We vary the biaxial strain in the (001) plane for SiGe3 (P-4m2). The goal is a volume per atom of 21.4 Å³, within 0.1 Å³. The calculations use Tersoff in LAMMPS 22 Jul 2025. Settings in between cannot be run. The allowed settings are -3, -2, -1 and 0 %.

A first run at 0 % gives 21.9 Å³. So far the result is too high. Since stretching a crystal usually gives it more volume, we move to -1 %. The result is 21.7 Å³.

The direction was right, but the step was too small. The next run is at -2 %. The result is 21.4 Å³. The tolerance is met. The search took three runs in total.